Finding the biaxial strain in the (001) plane that gives InHF2 (P4/mmm) the wanted mean nearest-neighbour distance

The goal is a mean nearest-neighbour distance of 1.996 Å for InHF2 (P4/mmm), within 0.003 Å. We vary the biaxial strain in the (001) plane and calculate each setting with PET-OMAD-S in UPET. We pick the answer from -1.5, 0, +1.5 and +3 %, because those are the only settings we can run.

At +1.5 %, the first calculation yields 1.988 Å.

So far the result is too low. We know that stretching a crystal usually moves its atoms apart, so the next run uses +3 % and gives 2.002 Å.

Between +1.5 % and +3 % there is no further setting to try, and neither result falls within the tolerance of the target. The best we have is +3 %, which gives 2.002 Å. Interpolating linearly, 1.996 Å would lie at about +2.4 %.